# Finding the share of In replaced by Al that gives SrInSn (P6_3/mmc) a chosen volume per atom

The question is which share of In replaced by Al brings the volume per atom of SrInSn (P6_3/mmc) to 28.8 Å³, within 0.1 Å³. Calculations with r2SCAN in VASP answer it. Runs are possible only at 0, 25, 50, 75 and 100 %.

Starting at 0 % yields 31.6 Å³. The first setting lay at the edge of the range. The resulting value was too high. The search could only continue in one direction. It continued with 25 %. The value there is 30.9 Å³. A straight line through the last two results points to roughly 100 %. The next run uses 100 %, the nearest setting. It yields 28.8 Å³. This meets the target of 28.8 Å³ within the tolerance. The search stops after three runs.